**Finding the pressure that gives AlInO3 (cubic perovskite) a chosen volume per atom**

For AlInO3 (cubic perovskite), we search for the pressure that brings the volume per atom to 9.90 Å³, allowing a deviation of 0.02 Å³. All runs use PBE+D3(BJ) in VASP. Only the following settings are available for runs: 0, 3, 6 and 9 GPa.

Starting at 0 GPa, we find 10.06 Å³. The value so far is too high. Since pressure lowers the volume per atom, the next setting should be 6 GPa. The run at 6 GPa gives 9.76 Å³. If the value changes linearly, the target lies at about 3.2 GPa. So we take 3 GPa, the nearest setting, and find 9.91 Å³. We have reached the target of 9.90 Å³ within the tolerance, which ends the search.